This search determines the share of S replaced by Te that brings the mean nearest-neighbour distance of MoSeS (single layer) to 2.601 Å, within 0.007 Å. Calculations use SevenNet-l3i5 and are performed in SevenNet. Runs are available only at the following settings: 0, 25, 50, 75 and 100 %.

Run 1, at 75 %: 2.555 Å. Result too low. To establish the direction, the next run is at 25 %: 2.486 Å. Since the last step increased the deviation, the search moves to 100 %, on the other side. It gives 2.603 Å. The search is terminated: the tolerance is satisfied after three runs. Interpolation between the runs gives exactly 2.601 Å at about 99.0 %.